Target: a strain normal to the plane of 1.3 % for GaAs (zinc blende), with a tolerance of 0.1 %. The setting to vary is the biaxial strain in the (001) plane, and the calculations use rSCAN in GPAW 26.7.0. The settings available for the runs are -1.5, -0.75, +0.75 and +1.5 %, and no others.

The first run, at +0.75 %, gives -0.7 %. Our value is too low, and a crystal that is stretched in a plane usually gets thinner across it. The search therefore moves to -0.75 %, where we get 0.7 %. From the last two runs, a linear estimate points to -1.39 %. Rounding to the nearest available setting, we run at -1.5 % and obtain 1.3 %. This is within the tolerance, so the search ends here.